## Searching crystals that contain tellurium for a target band gap

Which of 12 crystals that contain tellurium has a band gap of 2.587 eV, within 0.100 eV? Candidates are calculated one at a time with sX-LDA using VASP. The input structures had been relaxed with r2SCAN.

The table below gives the known mean atomic mass of every candidate.

<table>
<tr><th>candidate</th><th>structure</th><th>mean atomic mass (u)</th></tr>
<tr><td>HgTe</td><td>P3_221</td><td>164.1</td></tr>
<tr><td>La2SbTe3</td><td>P4/nmm</td><td>130.4</td></tr>
<tr><td>Cd3TeSeS</td><td>Imm2</td><td>96.0</td></tr>
<tr><td>Hg3TeSeS</td><td>Imm2</td><td>140.1</td></tr>
<tr><td>Al2CuAgTe4</td><td>Aem2</td><td>92.0</td></tr>
<tr><td>Zn2Cd2Te3Se</td><td>P3m1</td><td>102.2</td></tr>
<tr><td>PdPt3Te5Se3</td><td>R3</td><td>130.5</td></tr>
<tr><td>Al2CuAgTe4</td><td>I-4</td><td>92.0</td></tr>
<tr><td>Pb2TeO5</td><td>C2/m</td><td>77.7</td></tr>
<tr><td>MgTe</td><td>P4_2/mnm</td><td>76.0</td></tr>
<tr><td>Pt2TeSe</td><td>P4/mmm</td><td>149.2</td></tr>
<tr><td>Cd2TeSe</td><td>P4/nmm</td><td>107.8</td></tr>
</table>

For crystals that contain tellurium, earlier data link mean atomic mass and band gap in opposite directions. A higher mean atomic mass mostly comes with a smaller band gap. The search follows this link.

Candidate one is Al2CuAgTe4 (I-4). Its calculated band gap is 1.872 eV.

The value is too low. The next crystal, MgTe, has a lower mean atomic mass of 76.0 u. The result is 2.654 eV.

The search is complete after two runs. This crystal meets the target.